# Search for a target volume per atom among crystals of space group P4/mmm

The question is which of 12 crystals of space group P4/mmm has a volume per atom of 29.638 Å³, within 0.800 Å³. The volume per atom is calculated for one candidate at a time with PBE+D3(BJ) in the unnamed plane-wave code. The following table lists the candidates with their previously known mean atomic mass.

```
candidate  mean atomic mass (u)
InAgO2                    63.67
CuI2                     105.78
CuBr2                     74.45
TlBi                     206.68
TiVZn6                    61.39
CuCl2                     44.82
GaAgO2                    52.40
Ba2ZrHfO6                 64.04
AlAgO2                    41.71
Sr2ZrHfO6                 54.09
CuScO2                    35.12
AlCuO2                    30.63
```

In earlier results for crystals of space group P4/mmm, the volumes per atom and mean atomic masses mostly rise together: a higher mean atomic mass goes with a larger volume per atom. The search draws on this.

Beginning with TiVZn6, the calculation yields a volume per atom of 13.800 Å³. Since the value falls short of the target, the next candidate should have a higher mean atomic mass. The calculation for CuI2, whose mean atomic mass is 105.78 u, gives 37.401 Å³. The straight line defined by the two most recent results reaches the target at a mean atomic mass near 91.18 u. Accordingly, CuBr2 is calculated next, its mean atomic mass of 74.45 u being the closest among those left. The result is 29.628 Å³. This result, 29.628 Å³ for CuBr2, satisfies the target, and the search concludes.